**A search for a set lattice parameter a across crystals with the zinc-blende structure that contain silicon**

Goal: pick, from 13 crystals with the zinc-blende structure that contain silicon, a crystal with a lattice parameter a of 6.04 Å within 0.05 Å. The lattice parameter a comes from PBE runs in VASP 6.6.1, one candidate at a time. Each candidate's mean atomic mass is already known and appears below.

```
candidate  mean atomic mass (u)
MnSi                         42
TaSi                        105
CoSi                         44
SiO                          22
TiSi                         38
SiSb                         75
SiC                          20
HfSi                        103
CuSi                         46
SiPb                        118
WSi                         106
VSi                          40
GaSi                         49
```

Among crystals with the zinc-blende structure that contain silicon, those with a higher mean atomic mass mostly have a larger lattice parameter a, according to earlier results. We use this to choose the next candidate.

The search begins with SiO. Its lattice parameter a comes out at 4.85 Å. That is too low, so the next candidate has a higher mean atomic mass: HfSi, at 103 u. It gives 6.05 Å. That result matches the target within the tolerance, and this crystal is the one the search looks for.